Out of 11 crystals of two elements, one is sought whose Debye temperature equals 227.92 K within 10.00 K. The Debye temperature is computed candidate by candidate with MACE-MPA-0 in MACE 0.3.16. The following table gives the known mean atomic mass of each candidate.

```
candidate   structure  mean atomic mass (u)
LaSb        rock salt                 130.3
FePd          WC type                  81.1
TiAl3      Cu3Au type                  32.2
Ge5Sn7           P3m1                  99.5
NbRu3      Cu3Au type                  99.0
BAs         rock salt                  42.9
HfS           WC type                 105.3
V7Ru            Im-3m                  57.2
Si3Ge5          P-43m                  55.9
Si7Ge3            R3m                  41.4
NbCd3      Cu3Au type                 107.5
```

Earlier work on crystals of two elements links the mean atomic mass to the Debye temperature inversely. Where the mean atomic mass is higher, the Debye temperature mostly falls. This guides the selection.

TiAl3 is calculated first. The result is 582.32 K. The result is above the target. Moving to a higher mean atomic mass leads to LaSb, whose mean atomic mass is 130.3 u. The calculation gives 227.99 K. With this result the sought crystal is found. The search is complete.